### Selection among crystals of three elements by formation energy

Objective: identify which of 8 crystals of three elements has a formation energy of -0.649 eV/atom, within 0.080 eV/atom. The formation energy is calculated with r2SCAN in the unnamed plane-wave code, one candidate at a time.

Candidate volumes per atom from earlier calculations are tabulated below.

```
candidate        volume per atom (Å³)
Ce3ZrO8 (Pm-3m)                 12.77
Si4Se7S (C2)                    25.96
Ca2Ir2O5 (Pbam)                 11.64
Al4CuPt (I422)                  15.25
ZnHgO2 (P3m1)                   14.26
HfTaC (R3m)                     15.00
NbVO5 (Cm)                      13.11
YScPb (I4/mmm)                  27.22
```

Guide for crystals of three elements: a larger volume per atom mostly means a higher formation energy, according to earlier results.

1. Al4CuPt is calculated first. Its formation energy is -0.459 eV/atom.
2. Since the value exceeds the target, ZnHgO2 is chosen next for its smaller volume per atom of 14.26 Å³. Result: -0.876 eV/atom.
3. A straight line through the last two results places the target at a volume per atom of about 14.80 Å³. Of the remaining candidates, HfTaC is nearest, at 15.00 Å³, and gives -0.659 eV/atom.

This crystal meets the target of -0.649 eV/atom within tolerance. The search ends after three runs.